The aim is to find, among 9 crystals that contain silver, a crystal whose effective electron mass is 0.457 mₑ, to within 0.040 mₑ. Candidates are calculated one after the other using WC in FLEUR. The structures used here come from an earlier relaxation with PBEsol.

Here are the candidates together with their band gap, as found in earlier calculations.

| candidate | band gap (eV) |
|---|---|
| Li2NbAgS4 (P-42m) | 2.09 |
| CuAg3S2 (Ibam) | 0.70 |
| BaAgTeF (P4/nmm) | 1.56 |
| CsKInAgCl6 (F-43m) | 0.77 |
| NbAg3Se4 (P-43m) | 1.40 |
| Li5AgCl6 (P-3m1) | 3.24 |
| CsKAg2O2 (Immm) | 1.54 |
| AgCl (rock salt) | 0.71 |
| CaAgTeF (P4/nmm) | 1.33 |

In earlier results for crystals that contain silver, the ones with a larger band gap mostly had a larger effective electron mass as well. This serves as a guide for the search.

First up is CaAgTeF, with a result of 0.216 mₑ. That is below the target. Next comes Li2NbAgS4, with a larger band gap of 2.09 eV, and it gives 1.123 mₑ. The last two results, joined by a straight line, suggest a band gap of about 1.53 eV. Next is therefore CsKAg2O2, at 1.54 eV, the nearest remaining candidate, giving 0.480 mₑ. That matches 0.457 mₑ within the tolerance, so this crystal is the one sought, found after three runs.